Screening of crystals of space group P3m1 for a given transverse speed of sound

Calculations with SevenNet-l3i5 in SevenNet were used to find which of 12 crystals of space group P3m1 has a transverse speed of sound of 0.9 km/s, within 0.1 km/s. We calculated one candidate at a time. The mean nearest-neighbour distance of each candidate is known from earlier calculations and is listed below.

```
candidate    mean nearest-neighbour distance (Å)
InCoAu2                                     2.76
Zn2CdHg3Te6                                 2.79
ZnCdNiSn                                    2.56
HfTiTaN3                                    2.18
HfTiCN                                      2.22
Si4SnC5                                     1.91
InAuTeSe                                    2.68
ZnCuTe2                                     2.59
Co2RhRu                                     2.51
PtSi5SnC5                                   1.94
AgAuSn2                                     2.86
In3AsP2                                     2.59
```

Earlier results for crystals of space group P3m1 show that those with a larger mean nearest-neighbour distance mostly have a lower transverse speed of sound. This trend guides the choice of candidates.

ZnCdNiSn was calculated first and gave a transverse speed of sound of 1.4 km/s. The value was too high. The next candidate, InAuTeSe, has a larger mean nearest-neighbour distance of 2.68 Å, and it gave 1.0 km/s. It is therefore the crystal that was looked for. The search required two runs.